Among 9 crystals that contain scandium, we look for a minimum direct gap of 3.0 eV, within 0.1 eV. The minimum direct gap of each candidate is calculated in turn, with PBEsol in VASP.

The following table gives the mean nearest-neighbour distance for each candidate, as obtained in earlier calculations.

\begin{tabular}{lrr}
\hline
candidate & structure & mean nearest-neighbour distance (Å) \\
\hline
Sc2AlGaSe6 & R3 & 2.575 \\
Lu2YSc3O9 & P3m1 & 2.165 \\
ScP & zinc blende & 2.543 \\
ScInB2O6 & R-3 & 1.536 \\
ScGa2N3 & Immm & 2.106 \\
ScAlN2 & Pm & 2.091 \\
ScTaGe2O6 & Amm2 & 1.924 \\
ScInO3 & C2/m & 2.050 \\
LuScTaNbO8 & P2 & 1.958 \\
\hline
\end{tabular}

We can use what is known about crystals that contain scandium. In earlier results, those with a larger mean nearest-neighbour distance mostly had a smaller minimum direct gap, and we choose the next candidate accordingly. The first candidate is ScP, and its minimum direct gap comes out as 1.5 eV. We fell short, so next comes ScGa2N3, whose mean nearest-neighbour distance of 2.106 Å is smaller. Its result is 1.7 eV. That is too low, so we turn to a crystal with a smaller mean nearest-neighbour distance: ScTaGe2O6, with 1.924 Å. It gives 3.0 eV. So this crystal fits the target within the tolerance, and we stop here.